## Screening crystals that contain nitrogen by minimum direct gap

This part records a search among 13 crystals that contain nitrogen for a minimum direct gap of 3.85 eV, within 0.10 eV. Each candidate was calculated on its own with SCAN in VASP 6.6.1. The structures used here had already been relaxed with PBEsol.

Each candidate is listed below with its mean atomic mass, known in advance.

| candidate | mean atomic mass (u) |
|---|---|
| Sc3InN4 (Pmm2) | 38 |
| YScAlN3 (Imm2) | 34 |
| AlGaIn2N4 (R3m) | 48 |
| Zr3Si3N8 (R-3m) | 34 |
| Zn2NCl (P-4m2) | 45 |
| AlInB2N4 (R3m) | 27 |
| Y3Al2InN6 (P3m1) | 43 |
| Sc3GaN4 (R-3m) | 33 |
| Al3InN4 (P4/mmm) | 31 |
| Ti3N2O3 (Cmc2_1) | 27 |
| ScAlGaN3 (P3m1) | 31 |
| Si3N2O3 (Cmc2_1) | 20 |
| V3Al3N8 (Pm) | 25 |

The choice of candidates follows earlier results for crystals that contain nitrogen: there, those whose mean atomic mass is higher mostly have a minimum direct gap that is smaller.

1. For the first candidate, Ti3N2O3, I obtained 2.23 eV.
2. Too low. I picked Si3N2O3 next, with a lower mean atomic mass of 20 u, and obtained 3.85 eV.

With this result within the tolerance, the search is over after two runs, and this is the crystal I was after.